We want to find the biaxial strain in the (001) plane at which PbTe (rock salt) has a minimum direct gap of 0.56 eV, to within 0.01 eV. The calculations use PBEsol in VASP. In this set of calculations, runs are possible at -1.5, 0, +1.5 and +3 % and nowhere in between.

A first run at +3 % comes out at 0.72 eV. We started at the edge of the range and landed too high. From here the search can only go one way, so we try +1.5 %. This gives 0.70 eV. Still short of the target, so we push on to -1.5 %, which gives 0.57 eV. This is within the tolerance, and no further runs are needed.